We want to find the strain along [001] under uniaxial stress that brings the volume per atom of Ba2GeO4 (I4/mmm) to 14.700 Å³, give or take 0.010 Å³, using rigid-ion Morse in LAMMPS. Runs can be done at -1, 0, +1 and +2 %, but not at any setting in between or beyond.

At 0 %, the first result is 14.634 Å³. So far the value is too low. Since stretching a crystal usually gives it more volume, the next setting to try is +1 %, which gives 14.680 Å³. Still short of the target in the same direction, we continue to +2 %, which gives 14.736 Å³. The target of 14.700 Å³ sits between the results of two neighbouring settings, +1 % and +2 %, but neither result is close enough. +1 % is the nearer of the two, with 14.680 Å³. Joining the two results with a straight line gives an estimate of about +1.4 %.